The runs below search 12 crystals that contain germanium for one whose minimum direct gap is 4.894 eV, allowing 0.200 eV either way. Each run covers one candidate and uses r2SCAN in GPAW 26.7.0. The calculations use structures that had first been relaxed with PBEsol. For every candidate, the mean atomic mass is already known. It is given in the following table.

```
candidate,structure,mean atomic mass (u)
MgGeN2,R3m,31.24
GeSnO4,I4_1md,42.56
Au2GePbSe4,I-4,123.71
TlGeI2Br,Cm,122.14
Mg4SiGeO8,F-43m,23.28
GeF2,P2_12_12_1,36.88
Cu2GeS3,Cc,49.32
Si5Ge6Sn,Pmm2,57.91
GeSn3Te4,R3m,117.39
In2Ge2O7,C2/m,44.26
Si5GeN8,I-4,23.22
Si2GeN4,R3m,26.40
```

Within crystals that contain germanium, previous results show an opposite trend between the two properties: as the mean atomic mass increases, the minimum direct gap mostly decreases. The next candidate is chosen with this in mind.

The search begins with TlGeI2Br, which gives 0.968 eV.

To bring the result up, the search picks a crystal with a lower mean atomic mass: GeF2 (36.88 u). It gives 4.754 eV.

This is the crystal that was looked for, found after two runs.